# A search among crystals of space group Imm2 for a prescribed minimum direct gap

Which of 9 crystals of space group Imm2 has a minimum direct gap of 1.892 eV, within 0.050 eV? To answer this, the minimum direct gap is calculated candidate by candidate at the HSE06 level using VASP 6.6.1.

The mean nearest-neighbour distance of each candidate, known from earlier calculations, is listed below.

```
candidate	mean nearest-neighbour distance (Å)
Al2GaP3	2.3667
Al2BAs3	2.2147
Al2GaN3	1.8948
Li2GeTe3	2.6161
Al2GaAs3	2.4570
Al2GaSb3	2.6644
In2BP3	2.1801
Ga3Sb2As5	2.4858
Ga2BP3	2.1089
```

In the case of crystals of space group Imm2, earlier work shows that a larger mean nearest-neighbour distance is largely associated with a smaller minimum direct gap, and the search is steered accordingly. Al2BAs3 is calculated first and gives 1.785 eV. As this falls short of the target, a crystal with a smaller mean nearest-neighbour distance is chosen next: In2BP3, with 2.1801 Å, which gives 1.327 eV. Contrary to expectation, In2BP3 takes the result further from the target. The mean nearest-neighbour distance is thus not all that matters, and the search proceeds. Since the result lies below the target, the next candidate should have a smaller mean nearest-neighbour distance. The choice is Ga2BP3 (2.1089 Å), giving 1.923 eV. The target is reproduced within the tolerance, and this crystal is accordingly selected.